# Finding the biaxial strain in the (0001) plane that gives Si5Ge2Sn (P3m1) a chosen volume per atom

This section searches for the biaxial strain in the (0001) plane that gives Si5Ge2Sn (P3m1) a volume per atom of 21.903 Å³, within 0.050 Å³, using PBEsol in VASP. Only the settings -1.6, -0.8, 0, +0.8 and +1.6 % can be used for runs.

A first run at -1.6 % yields 21.658 Å³.

The next run uses -0.8 %. It was chosen because the value so far is too low and because stretching a crystal usually gives it more volume. The result is 21.919 Å³. That is close enough to 21.903 Å³ to fall within the tolerance, and the search stops after two runs.